This section seeks the biaxial strain in the (001) plane that brings the density of Nb (bcc) to 8.951 g/cm³ within 0.008 g/cm³, using a series of LDA calculations in Quantum ESPRESSO. The set of settings at which calculations were possible is limited to 0, +0.8, +1.6 and +2.4 %.

The first calculation, at 0 %, gives 9.023 g/cm³.

Given that the present result is too high, and given that stretching a crystal usually lowers its density, the appropriate next setting is +0.8 %. It gives 8.956 g/cm³. The result at +0.8 %, 8.956 g/cm³, satisfies the target, so +0.8 % is taken as the answer.